This search looked for the biaxial strain in the (0001) plane that brought the in-plane stress of GaIn5P6 (P3m1) to −3.42 GPa, with a tolerance of 0.30 GPa, using r2SCAN in VASP. The workflow allowed runs at -2, -1, +1 and +2 % and at no other settings.

The first run, at +1 %, gave 1.42 GPa. Because more stretching needs more tensile stress, a result that was too high indicated which side to search next. The workflow ran −1 % and obtained −1.61 GPa. From the last two runs, a linear estimate placed the target near −2.2 %. The nearest available setting, −2 %, gave −3.28 GPa. With the result within the tolerance around the target of −3.42 GPa, the search was complete after three runs.